This search covers 12 crystals that contain tin. The goal is a formation energy of -2.14 eV/atom, within 0.09 eV/atom. Each candidate is calculated in turn with PBEsol in VASP 6.6.1. The table below lists the volume per atom of each candidate. These values come from earlier calculations.

| candidate | volume per atom (Å³) |
|---|---|
| SrCa6Sn (P4/mmm) | 36.50 |
| SiSn6O8 (P6_3mc) | 17.95 |
| Ta2GeSnO8 (P-4m2) | 10.81 |
| Mg6SnP (Amm2) | 21.61 |
| ScTaSn2O6 (Fm-3m) | 13.18 |
| SnPb (Pmma) | 38.07 |
| AuPdSnBi (P3m1) | 22.33 |
| Ti5SnN6 (C2/m) | 9.87 |
| Ba2ZrHf3Sn2O12 (Cm) | 14.28 |
| SrLa2Sn3O9 (P-3m1) | 14.45 |
| K2SnO2 (Immm) | 20.19 |
| SiGe2SnO8 (P3m1) | 21.62 |

Among crystals that contain tin, a larger volume per atom usually goes with a higher formation energy. The search uses this to pick the next candidate.

1. Candidate one is ScTaSn2O6. Its calculated formation energy is -2.34 eV/atom.
2. The value falls short of the target. The search moves to a larger volume per atom. SrLa2Sn3O9 has 14.45 Å³ and gives -2.22 eV/atom.

This crystal reaches -2.14 eV/atom within the tolerance. The search stops here.